Among 10 crystals of space group P-6m2, we look for a maximum zone-centre phonon frequency without LO shift of 307.66 cm⁻¹, allowing 20.00 cm⁻¹. Candidates are calculated one after another with MACE-MPA-0 in MACE. The table below lists the volume per atom for every candidate, taken from earlier calculations.

```
candidate  volume per atom (Å³)
Y2MnCrO6                 12.975
Al2Ni7Si2                12.041
Nb2W3C2N3                10.441
YGaIn2Te6                35.671
Al4AsPO3                 14.481
Y2Te2S                   34.837
Al4AsPSe3                22.688
Y2Te2Se                  36.615
Y2Te2O                   27.803
Na2NbAgO4                14.543
```

In earlier results for crystals of space group P-6m2, candidates with a larger volume per atom were mostly those with a lower maximum zone-centre phonon frequency without LO shift. This informs which one we try next.

Starting with Na2NbAgO4, we obtain a maximum zone-centre phonon frequency without LO shift of 762.21 cm⁻¹.

The result is above the target. Next is Y2Te2Se, with a larger volume per atom of 36.615 Å³, giving 235.91 cm⁻¹.

The last two results point, on a straight line, to a volume per atom of about 33.606 Å³. The nearest remaining crystal is Y2Te2S, with 34.837 Å³, giving 309.17 cm⁻¹.

This crystal is the one we were looking for, and the search ends here after three runs.